To find the biaxial strain in the (0001) plane that gives LiTi2BiO6 (R3) a volume per atom of 11.65 Å³ (within 0.03 Å³), I ran the unnamed code with r2SCAN at several settings. The calculations can only be done at -2, -1, 0, +1 and +2 %, so those are the values to pick from.

First I tried 0 %. The result was 11.45 Å³. So far the value is too low. Since stretching a crystal usually gives it more volume, the next setting should be +2 %. It gives 11.81 Å³. A linear estimate from the last two runs puts the target near +1.1 %. I used +1 %, the closest setting available. The result was 11.63 Å³. This lies within the tolerance of the target. The search took three runs.